Finding the biaxial strain in the (001) plane that gives TaNb3AsP3 (Cm) a chosen density

The target is a density of 8.141 g/cm³ for TaNb3AsP3 (Cm), with a tolerance of 0.020 g/cm³. Runs with PET-MAD-S 1.6 in UPET 0.3.1 are made at different values of the biaxial strain in the (001) plane until it is met. Calculations are available only at -4.5, -3, -1.5 and 0 %.

At -4.5 %, the first calculation gives 8.456 g/cm³. The value so far is too high. It is known that stretching a crystal usually lowers its density. The next run therefore uses -1.5 %, which gives 8.136 g/cm³.

This meets the target of 8.141 g/cm³ within the tolerance. Two runs were needed in total. By interpolating between the runs, a value of precisely 8.141 g/cm³ is expected near -1.55 %.